# GaInBP3 (P3m1): band gap controlled by strain along [0001] under uniaxial stress

The aim was to find the strain along [0001] under uniaxial stress for which the band gap of GaInBP3 (P3m1) equals 0.70 eV within 0.01 eV. All runs used G0W0@PBEsol in VASP. The structures entering these calculations had been optimized with PBEsol. Calculations are available only at the following settings: -3, -2, -1 and 0 %.

An initial calculation at −3 % yields 0.60 eV. A value below the target at the limiting setting restricted the search to the settings on the opposite side. Accordingly, −2 % was chosen for the second run, and it gave 0.65 eV. Drawing a straight line through the two most recent runs gives an estimate of about −1.0 %. The nearest setting available is −1 %, which yields 0.69 eV. This lies within the tolerance of the target value, and the search therefore stops here.